Which of 13 selenium-doped crystals that contain sulfur has a substitution energy of 0.38 eV within 0.04 eV? The substitution energy is calculated with rVV10 in the unnamed plane-wave code, one candidate at a time.

Earlier calculations give the following values of change in volume per atom for the candidates.

| candidate | crystal structure | defect | change in volume (%) |
|---|---|---|---|
| Sn2Sb2Te4S | P-3m1 | Se-doped, cell of 36 atoms | −0.89 |
| SnS2 | CdI2 type | Se-doped, cell of 27 atoms | −0.82 |
| Zn2In2S5 | R3m | Se-doped, cell of 36 atoms | 0.70 |
| HfPtSn2S8 | P3m1 | Se-doped, cell of 36 atoms | 0.68 |
| Mo4Te5S3 | Cm | Se-doped, cell of 24 atoms | 0.80 |
| TiS2 | CdI2 type | Se-doped, cell of 27 atoms | 0.80 |
| WMo3Te4S4 | P3m1 | Se-doped, cell of 48 atoms | 0.48 |
| ZrWTe2S2 | P-6m2 | Se-doped, cell of 24 atoms | −1.14 |
| InSbS | C2/m | Se-doped, cell of 36 atoms | 0.50 |
| NbS2 | P6_3/mmc | Se-doped, cell of 24 atoms | 0.93 |
| TaS2 | R3m | Se-doped, cell of 24 atoms | 1.20 |
| NbSn2S6 | P-3m1 | Se-doped, cell of 36 atoms | 0.82 |
| InSbTe2S | R3m | Se-doped, cell of 35 atoms | −0.61 |

The choice uses the trend found earlier for selenium-doped crystals that contain sulfur: a larger change in volume per atom mostly comes with a higher substitution energy.

Se-doped Zn2In2S5 comes first and gives 0.51 eV.

Too high. The next candidate has a smaller change in volume per atom: Se-doped InSbS, at 0.50 %, gives 0.27 eV.

A straight line through the last two points gives a change in volume per atom of about 0.59 %. We take Se-doped HfPtSn2S8, whose change in volume per atom of 0.68 % is nearest among those left, and obtain 0.38 eV.

This crystal matches the target of 0.38 eV within tolerance and is the one sought, found after three runs.